# Searching among crystals of space group Amm2 for a chosen Young's modulus

Which of 15 crystals of space group Amm2 has a Young's modulus of 107.18 GPa, within 6.00 GPa? To answer this, MACE-MPA-0 calculations are run in MACE 0.3.16 on one candidate after another. The volume per atom of each candidate, known from earlier calculations, is listed in the table below.

<table>
<tr><th>candidate</th><th>volume per atom (Å³)</th></tr>
<tr><td>NiCu4AgSn2</td><td>15.0</td></tr>
<tr><td>Ni2Cu3Ag</td><td>12.6</td></tr>
<tr><td>La2AlGa3Ni2</td><td>20.3</td></tr>
<tr><td>ScZrAgHg5</td><td>21.6</td></tr>
<tr><td>PdPt3Si4</td><td>14.4</td></tr>
<tr><td>Fe3Co2Ni7</td><td>11.2</td></tr>
<tr><td>Y2Fe5Ni5</td><td>14.3</td></tr>
<tr><td>Al2Ga2As3P</td><td>22.8</td></tr>
<tr><td>TiTaNb2Ru4</td><td>15.8</td></tr>
<tr><td>GeSn4C3</td><td>19.1</td></tr>
<tr><td>SiSn3C4</td><td>14.8</td></tr>
<tr><td>FeCoP</td><td>10.8</td></tr>
<tr><td>Ta3CoPd2Ge3</td><td>15.3</td></tr>
<tr><td>La3Rh3Sn2Sb</td><td>23.3</td></tr>
<tr><td>Sr2ScNbO6</td><td>14.0</td></tr>
</table>

For crystals of space group Amm2, it is known from earlier results that the volume per atom and the Young's modulus mostly move in opposite directions: those with a larger volume per atom tend to have a lower Young's modulus. This served as a guide in choosing.

As a starting point, La3Rh3Sn2Sb is calculated, giving a Young's modulus of 94.92 GPa. This is too low, so a crystal with a smaller volume per atom is tried next: Al2Ga2As3P, whose volume per atom is 22.8 Å³. It gives 95.79 GPa. With the result too low, La2AlGa3Ni2 is chosen next for its smaller volume per atom of 20.3 Å³. It gives 104.61 GPa. This value meets the target within the tolerance, so this crystal is the one being looked for.